At what biaxial strain in the (001) plane does the strain normal to the plane of BaNi2P2 (I4/mmm) come to 1.15 %, within 0.20 %? To find out, we ran PBEsol calculations in SIESTA 5.4.2 at several settings. Runs are only possible at the following settings: -2, -1, +1 and +2 %.

The search begins at +1 %, where the value is -1.22 %. Our current value is too low. Physics points the way here: a crystal that is stretched in a plane usually gets thinner across it. Following that, we moved to -1 % and obtained 1.22 %. This meets the tolerance, and the search is finished. If we interpolate between the runs, the value would be exactly 1.15 % at roughly -0.94 %.